This entry seeks the strain along [100] under uniaxial stress at which HfSnS4 (Cmmm) has a uniaxial stress of −1.1 GPa. A deviation of 0.2 GPa is accepted. The runs use PET-OMAD-S in UPET 0.3.1. Only the settings -1.5, -0.75, +0.75 and +1.5 % are available for runs.

A first calculation at +0.75 % yields 1.3 GPa. The result up to now is too high. The relevant fact is that more stretching needs more tensile stress. This points toward −0.75 %. At −0.75 % the value is −1.1 GPa. The result matches the target of −1.1 GPa within the tolerance. The search stops after two runs.